**On the strain along [1-100] under uniaxial stress required for a chosen mean nearest-neighbour distance in Zn3CdSe3S (R3m)**

At which strain along [1-100] under uniaxial stress does the mean nearest-neighbour distance of Zn3CdSe3S (R3m) come to 2.416 Å, within 0.001 Å? This question is addressed by r2SCAN calculations performed with VASP 6.6.1. No settings other than -2, -1, 0, +1 and +2 % were included in the calculations.

Starting at 0 %, we obtain 2.421 Å. The present value is too high. Because stretching a crystal usually moves its atoms apart, the appropriate next setting is -2 %, and this yields 2.416 Å. This value meets the target within the tolerance, and no further calculations are required.